This section determines the pressure required for AlCuRuW (Pmmm) to reach a lattice parameter b of 4.407 Å within 0.003 Å. All runs were performed in MACE at the MACE-MPA-0 level. Only the settings 0, 2.5, 5 and 7.5 GPa can be used for the runs.

The first setting tested was 2.5 GPa, giving 4.441 Å. As the result is too high and pressure usually shortens the lattice parameters, the search was moved accordingly. With 7.5 GPa, 4.406 Å was obtained.

This is within the tolerance of the target, and the search was ended after two runs. Interpolation between the runs indicates that exactly 4.407 Å would be reached at about 7.36 GPa.